Which biaxial strain in the (010) plane gives WMo3S8 (Imm2) a density of 5.529 g/cm³, within 0.020 g/cm³? We answer this with rev-vdW-DF2 calculations in Quantum ESPRESSO. The answer has to come from a fixed set of settings, because runs are possible only at -2, -1, 0, +1 and +2 %.

A first calculation at 0 % gives 5.621 g/cm³. So far the result is too high. We know that stretching a crystal usually lowers its density. This points us to +2 %, and the run there gives 5.450 g/cm³. A straight line through the last two runs reaches the target at about +1.1 %. The nearest available setting is +1 %, which gives 5.535 g/cm³. The result matches 5.529 g/cm³ within the tolerance, which ends the search.